Using PBEsol in Quantum ESPRESSO, we search 9 crystals of space group P-3 for one with a minimum direct gap of 1.213 eV, allowing a deviation of 0.100 eV. Candidates are calculated one at a time.

The table below collects the volume per atom of the candidates, taken from earlier calculations.

```
candidate   volume per atom (Å³)
Tl2SnAs2S6                24.820
Na2SnAs2S6                22.321
BaAl2Si2O8                14.635
BaSc2Si2O8                16.440
BaGa2Si2O8                15.182
K2SnAs2S6                 25.222
K2TeO3                    19.824
CsSbP2O8                  15.672
BaIn2Si2O8                16.767
```

Earlier results for crystals of space group P-3 show that those with a larger volume per atom mostly have a smaller minimum direct gap. We use this to guide the choice of the next candidate.

The first candidate is BaIn2Si2O8, with a minimum direct gap of 3.155 eV.

Since the result is above the target, we look for a larger volume per atom. Na2SnAs2S6, at 22.321 Å³, gives 1.512 eV.

The value lies above the target. We therefore choose a crystal with a larger volume per atom, namely Tl2SnAs2S6 (24.820 Å³), which gives 1.164 eV.

With a result this close to 1.213 eV, this crystal is the answer, found after three runs.